Which of these 9 indium-doped crystals that contain fluorine has a maximum gap near the Fermi level of 1.806 eV, within 0.100 eV? I calculated the maximum gap near the Fermi level with PBEsol in GPAW, one candidate at a time.

The distance to the site's neighbours of each candidate is already known from earlier calculations, and I list it in the table below.

```
candidate,crystal structure,defect,mean distance to neighbours (Å)
Cs2AgBiF6,Fm-3m,"In-doped, cell of 40 atoms",2.55
KGaF4,I-4m2,"In-doped, cell of 30 atoms",2.00
YF3,ReO3 type,"In-doped, cell of 32 atoms",2.10
Mg3CdF8,Cmcm,"In-doped, cell of 24 atoms",2.19
PbF2,Pnma,"In-doped, cell of 24 atoms",2.42
SnF2,P4_12_12,"In-doped, cell of 24 atoms",2.19
Cd2HgF6,P-3m1,"In-doped, cell of 36 atoms",2.22
SrCaF4,R-3m,"In-doped, −1.5% biaxial strain in the (0001) plane, cell of 24 atoms",2.42
CdSnF6,R-3,"In-doped, cell of 32 atoms",2.14
```

I chose the next candidate using a trend from earlier results for indium-doped crystals that contain fluorine: where the distance to the site's neighbours is larger, the maximum gap near the Fermi level is mostly smaller. The search starts at In-doped YF3, whose maximum gap near the Fermi level is 6.035 eV. Too high. I moved to In-doped Cs2AgBiF6, whose distance to the site's neighbours is larger at 2.55 Å, and got 1.836 eV. That matches the target of 1.806 eV within the tolerance, so this crystal is the one, found after two runs.